## Reaching a target transverse strain in LuYO3 (P3m1) by varying the strain along [11-20] under uniaxial stress

At which strain along [11-20] under uniaxial stress does the transverse strain of LuYO3 (P3m1) come to -0.424 %, within 0.050 %? This is determined here by calculations with PBEsol, carried out in VASP. Runs can be performed at -1, -0.5, +0.5 and +1 %, and at no settings in between.

A first calculation at +0.5 % returns -0.217 %.

At this point the result is too high. It is known that a crystal that is stretched in one direction usually shrinks across it. This points the search toward +1 %, where the value is -0.421 %. Since this falls within the tolerance, the search is finished.